We look for a crystal with a maximum zone-centre phonon frequency without LO shift of 182.64 cm⁻¹, allowing 20.00 cm⁻¹, among 13 crystals of space group R3m. One candidate at a time is calculated with PBEsol in GPAW. The table below lists the bulk modulus of each candidate, taken from earlier calculations.

```
candidate   bulk modulus (GPa)
CuAuI2                   44.63
CaLi4MgSi2               28.64
K4ZnAsP                  17.83
V2GeC                   201.95
SnPbSeS                  57.62
VGaC2                   175.91
Ge4TeSe3                 47.67
ScInN2                  142.97
GeSnTeS                  45.64
Al2TeC                   67.00
Al2SbAs                  61.16
MgCdSeS                  74.32
AlCdPS                   74.29
```

For crystals of space group R3m, previous results suggest a simple guide: where the bulk modulus is higher, the maximum zone-centre phonon frequency without LO shift is mostly higher as well. The candidates are picked with this in mind.

The search starts with ScInN2, which gives 589.11 cm⁻¹.

That is too high, so the next candidate has a lower bulk modulus: CuAuI2, with 44.63 GPa. It gives 150.62 cm⁻¹.

A straight line through the last two results puts the target at a bulk modulus of about 51.81 GPa. Of the candidates left, Ge4TeSe3 comes nearest (47.67 GPa), and it gives 143.45 cm⁻¹.

Contrary to the rule of thumb, Ge4TeSe3 takes the value further from the target. Clearly the bulk modulus is not the only factor, and we go on. Since the result lies below the target, we turn to a crystal with a higher bulk modulus. This is SnPbSeS, at 57.62 GPa, and it gives 185.29 cm⁻¹.

With this result the search is complete, and this is the crystal that was looked for.